Calculations with PBE in VASP 6.6.1 are used to find at which biaxial strain in the (001) plane the in-plane stress of ZrHf3Ti2N6 (Pm) comes to 6.2 GPa, within 0.7 GPa. Runs could be performed at -1.5, -0.75, +0.75 and +1.5 % and at no other settings.

The first run, at -1.5 %, gives -7.2 GPa. The value so far was too low. Since more stretching needs more tensile stress, the next run moved to +0.75 %, which gave 3.3 GPa.

The last two runs, joined by a straight line, point to about +1.37 %. The closest available setting, +1.5 %, gives 6.4 GPa. The result falls within the tolerance, which concluded the search.